To find the biaxial strain in the (100) plane at which Mn6GaAuC2 (P4/mmm) had a density of 8.562 g/cm³, within 0.007 g/cm³, a series of SevenNet-l3i5 calculations was run in SevenNet. Runs were possible at -0.5, 0, +0.5 and +1 % and at no intermediate or further settings.

Starting at 0 %, the first result was 8.609 g/cm³. The result up to this point had been too high. As stretching a crystal usually lowers its density, +1 % lay on the side that should correct this, and it gave 8.518 g/cm³. A straight line through the last two runs reached the target at about +0.52 %. The nearest available setting was +0.5 %, which gave 8.564 g/cm³. The result lay within the tolerance of the target, so the search for 8.562 g/cm³ was complete after three runs.